A crystal with an effective electron mass of 0.72 mₑ, to within 0.03 mₑ, is to be found among 10 crystals that contain arsenic. Each candidate is calculated in turn with PBEsol in VASP 6.6.1.

Listed below, for each candidate, is the band gap as obtained in earlier calculations.

| candidate | structure | band gap (eV) |
|---|---|---|
| Al6Sb2AsP3 | C2 | 0.876 |
| Li6SbAs | Amm2 | 0.440 |
| Ga5Sb2AsP2 | Cm | 0.333 |
| Ga2InAs2P | I-4m2 | 0.358 |
| Al5In3As8 | P3m1 | 0.559 |
| SiAs2O7 | P2_1/c | 2.348 |
| Fe2SbAsS2 | P-1 | 0.533 |
| RbLuAsI | R3m | 1.938 |
| Zn3In3As2PTe3 | Cm | 0.322 |
| Al5Sb3AsP | Cm | 0.719 |

In the earlier results for crystals that contain arsenic, the effective electron mass was mostly larger for crystals whose band gap is larger. This trend guided the order in which candidates were examined.

1. Al6Sb2AsP3 is calculated first. An effective electron mass of 0.32 mₑ is obtained.
2. A crystal with a larger band gap is required, as the last value is too low. RbLuAsI, whose band gap is 1.938 eV, yields 0.70 mₑ.

The target of 0.72 mₑ is matched within the tolerance by this crystal, and the search was closed after two runs.